Goal: find the strain along [0001] under uniaxial stress at which Ca2HN (P-3m1) has a volume per atom of 15.48 Å³, within 0.02 Å³. We use PBEsol calculations in VASP. The data set covers -3, -2, -1 and 0 % and no other settings.

Run 1 is at -3 %. The result is 15.35 Å³. So far the result is too low. We know that stretching a crystal usually gives it more volume. This points to -2 %, which gives 15.49 Å³. This matches the target of 15.48 Å³ within the tolerance. The search stops after two runs. By interpolation between the runs, the value 15.48 Å³ lies at about -2.07 %.